The target is a maximum zone-centre vibration frequency of 391 cm⁻¹ for InP (zinc blende), with a tolerance of 6 cm⁻¹. We vary the share of In replaced by Al and compute each setting with PBEsol in VASP. We restrict the calculations to the settings 0, 25, 50, 75 and 100 %, since the setup admits no others.

The first run, at 50 %, gives 412 cm⁻¹.

The result exceeds the target. We test 75 % to learn which way the value moves and get 423 cm⁻¹.

The last two runs define a line that meets the target at roughly 2 %. We take the nearest setting, 0 %, and get 317 cm⁻¹.

With the target bracketed by 0 % and 50 %, we test 25 % in between and find 393 cm⁻¹.

That meets the tolerance, so no further run is needed.